Determination of the biaxial strain in the (001) plane that gives IrO2 (rutile) a prescribed electron mean free path at 300 K

The aim is to establish the biaxial strain in the (001) plane for which the electron mean free path at 300 K of IrO2 (rutile) lies within 0.20 nm of 13.82 nm. To this end, runs at several settings were made with PBEsol in the unnamed plane-wave code. The available settings are restricted to -2.4, -1.2, 0, +1.2 and +2.4 %, and no intermediate values can be computed.

The first run, at -2.4 %, gives 17.89 nm.

The next run uses 0 % and gives 16.30 nm. It was chosen because the first run, at a setting at one end of the range, had given a value that was too high, which left only settings on one side.

A straight line through the last two runs reaches the target at about +3.7 %. The nearest available setting is +2.4 %, which gives 13.92 nm.

With 13.92 nm at +2.4 %, the target is met after three runs.